Target for this series: a maximum zone-centre phonon frequency without LO shift of 219.40 cm⁻¹ for Ru (hcp), within 0.90 cm⁻¹, by adjusting the pressure. Calculations are done with GFN1-xTB in tblite. No settings other than 0, 1.5, 3 and 4.5 GPa could be computed in this series.

The initial run at 0 GPa returned 200.14 cm⁻¹. Because the first run was made at the extreme setting and its result was too low, the search can proceed in one direction only. The run at 1.5 GPa followed and gave 206.73 cm⁻¹. The last two results, joined by a straight line, indicate roughly 4.4 GPa. At 4.5 GPa, the closest setting, the result was 218.91 cm⁻¹. The result agrees with the target of 219.40 cm⁻¹ within the tolerance, so no further runs are needed. The search took three runs.